## Films that contain mercury: search for a given surface energy

Among 13 films that contain mercury, we looked for a surface energy of 0.480 J/m² to within 0.010 J/m², calculating one candidate at a time with MACE-MPA-0+D3(BJ) in MACE.

Each candidate's mean nearest-neighbour distance had been calculated earlier. These values are given below.

```
candidate	crystal structure	film	mean nearest-neighbour distance (Å)
ZnHgSeS(11-20)	R3m	8.1 Å	2.39
MgHgO2(11-20)	P3m1	10.1 Å	2.01
MgHgTeSe(11-20)	R3m	11.2 Å	2.65
Hg5SeS4(100)	I-4m2	8.4 Å	2.53
CdHgSeS(11-20)	P3m1	4.3 Å	2.53
BaHgO2(11-20)	R-3m	8.4 Å	2.14
Cd3Hg2SeS4(11-20)	R3m	8.5 Å	2.52
ZnHgS2(11-20)	R3m	5.9 Å	2.36
ZnHg4Te5(100)	I-4m2	9.3 Å	2.74
ZnHg2SeS2(11-20)	P3m1	6.2 Å	2.45
K2HgO2(100)	I4/mmm	5.8 Å	2.20
HgTe(100)	zinc blende	4.6 Å	2.79
HgS(110)	zinc blende	22.9 Å	2.54
```

The choice followed earlier results for films that contain mercury, in which a larger mean nearest-neighbour distance was mostly accompanied by a lower surface energy. The search began with MgHgTeSe(11-20). Its surface energy was 0.343 J/m². The result fell short of the target, so we went to ZnHgSeS(11-20), whose mean nearest-neighbour distance of 2.39 Å is smaller. It gave 0.436 J/m². From a linear estimate through the last two results, the target lay near a mean nearest-neighbour distance of 2.27 Å. Of the candidates left, K2HgO2(100) came closest with 2.20 Å. It gave 0.630 J/m². Joining the last two results by a straight line gave a mean nearest-neighbour distance of about 2.35 Å. We took ZnHgS2(11-20), the nearest remaining candidate at 2.36 Å, and got 0.478 J/m². So this was the crystal in question, found after four runs.